To find the biaxial strain in the (0001) plane at which SiC (R3m) has a density of 3.33 g/cm³ (within 0.01 g/cm³), calculations were run with PET-MAD-S 1.6 using UPET. Within this data set, results can only be looked up at -2, -1, 0, +1 and +2 %.

A first run is made at 0 %. It gives 3.22 g/cm³.

So far the value is too low. It is known that stretching a crystal usually lowers its density. This points to −2 % as the next setting, and the run there gives 3.33 g/cm³. The result is within the tolerance, so the search stops here.